The refractive index at 193 nm of CdGeP2 (I-42d) depends on the biaxial strain in the (110) plane. The aim is a value of 1.945, within 0.005. The runs use HSE06 in VASP 6.6.1. Calculations are available only at 0, +0.8, +1.6 and +2.4 %.

A first calculation at 0 % yields 2.020.

A value that is too high came from the first run. That run used a setting at the end of the range. The remaining candidates all lie on one side. +1.6 % comes next. The result is 1.947. This is within the tolerance. The search ends here.